This search covers 9 crystals that contain yttrium and targets an effective electron mass of 0.6 mₑ within 0.1 mₑ. The effective electron mass is calculated for each candidate in turn, with GLLB-SC in GPAW. The geometries used here come from earlier relaxations with PBEsol. Earlier calculations provide the following band gaps for the candidates.

\begin{tabular}{lrr}
\hline
candidate & structure & band gap (eV) \\
\hline
Y3Sc2GaN6 & P3m1 & 1.63 \\
YScO3 & P3m1 & 6.71 \\
RbYS2 & R-3m & 4.45 \\
YScGaN3 & Imm2 & 2.63 \\
Y3GaO6 & Cmc2\_1 & 6.58 \\
YAl3N4 & C2/m & 3.63 \\
Cs2NaYCl6 & Fm-3m & 8.76 \\
YScGaInN4 & P2/m & 0.80 \\
YTlS2 & R-3m & 2.70 \\
\hline
\end{tabular}

In earlier results for crystals that contain yttrium, candidates with a larger band gap were mostly those with a larger effective electron mass. This informs which one we try next.

Our first calculation, for YScGaInN4, yields 0.1 mₑ. The result is below the target. Next is RbYS2, with a larger band gap of 4.45 eV, giving 0.6 mₑ. This crystal is the one we were looking for, and the search ends here after two runs.